Here is how I found the biaxial strain in the (001) plane at which HfSnPb2O6 (Pmm2) has a volume per atom of 14.080 Å³, to within 0.030 Å³. All runs were done with PBEsol in VASP 6.6.1. I should add that I can only run the calculations at 0, +1.2, +2.4 and +3.6 % and at nothing in between.

I started at 0 % and got 13.867 Å³. Since the value was too low and stretching a crystal usually gives it more volume, the sensible next step was +1.2 %. It gave 14.080 Å³. Since this lies within the tolerance, the search was complete after two runs.